Step by step: screening crystals that contain aluminium for their longitudinal speed of sound

Which of 11 crystals that contain aluminium has a longitudinal speed of sound of 5.3 km/s, within 0.2 km/s? We calculate the longitudinal speed of sound with PBE in GPAW, one candidate at a time.

The table below lists the volume per atom of each candidate, taken from earlier calculations.

| candidate | volume per atom (Å³) |
|---|---|
| LaMgAlAu (F-43m) | 23.269 |
| AlCuO2 (R-3m) | 10.346 |
| NbMnAlCo (F-43m) | 13.153 |
| ScAlN2 (P4/mmm) | 10.164 |
| AlGaBiP (Pmm2) | 26.567 |
| AlGa5As6 (Cm) | 23.911 |
| Al2InAs2N (I-4m2) | 19.648 |
| Al2In2As3P (Pmm2) | 25.509 |
| Ba2AlAs (Amm2) | 34.251 |
| VAlFe2 (Heusler) | 11.689 |
| YAlO3 (cubic perovskite) | 10.280 |

Among crystals that contain aluminium, earlier results show that the longitudinal speed of sound is mostly lower when the volume per atom is larger. This guides our choice of candidate.

We start with ScAlN2. The calculation gives 10.4 km/s. We are above the target, so we go to AlGaBiP, whose volume per atom of 26.567 Å³ is larger. This gives 4.2 km/s. If the volume per atom and the result were linked by a straight line, the target would sit at about 23.657 Å³. We choose AlGa5As6, whose volume per atom of 23.911 Å³ is closest, and get 4.9 km/s. From a linear estimate through the last two points, the target lay near a volume per atom of 22.393 Å³. The nearest candidate left was LaMgAlAu, with 23.269 Å³. Its result was 3.5 km/s. Against our expectation, LaMgAlAu gives a result further from the target. Clearly more than the volume per atom matters here, and we carry on. Since the value falls short, we look for a smaller volume per atom. Al2InAs2N has 19.648 Å³, and its result is 5.2 km/s. This lies within the tolerance, so the search ends with this crystal.